I want to find, among 14 crystals that contain platinum, one with a minimum direct gap of 1.27 eV within 0.05 eV. Each candidate is calculated separately with LDA in Quantum ESPRESSO 7.5. All structures were first relaxed with PBEsol, and I used them as they were.

The mean atomic mass of each candidate is already known and listed below.

| candidate | structure | mean atomic mass (u) |
|---|---|---|
| Rb2PtCl6 | Fm-3m | 64.30 |
| Pt4Se3S5 | Cm | 98.13 |
| CdPtF6 | R-3 | 52.68 |
| Cs4PdPtC4 | P-3m1 | 88.12 |
| K2PtCl6 | Fm-3m | 54.00 |
| Li8PtO6 | R-3 | 23.11 |
| Rb4PdPtC4 | P-3m1 | 69.14 |
| PdPtSe4 | P2_1/c | 102.90 |
| K2PtCl6 | P4/mnc | 54.00 |
| PtI2 | P2_1/c | 149.63 |
| K2PtI6 | P4/mnc | 114.96 |
| K2PtBr6 | P4/mnc | 83.63 |
| Cs2PtCl6 | Fm-3m | 74.84 |
| Na2PtCl6 | Fm-3m | 50.42 |

In earlier results for crystals that contain platinum, the minimum direct gap is mostly smaller when the mean atomic mass is higher. This tells me which candidate to try. I start with Na2PtCl6, whose minimum direct gap comes out as 1.47 eV. Too high. I move to a higher mean atomic mass and choose Rb2PtCl6 (64.30 u), which gives 1.71 eV. The value for Rb2PtCl6 moved the wrong way. The mean atomic mass is clearly not the only thing that counts, and I continue. To bring the value down I need a higher mean atomic mass, so I calculate Pt4Se3S5 (98.13 u) and find 0.83 eV. Linear estimate: a mean atomic mass of about 81.21 u. Among the remaining crystals K2PtBr6 is closest, with 83.63 u, and I find 1.29 eV. This crystal is the answer, and I need no further candidates.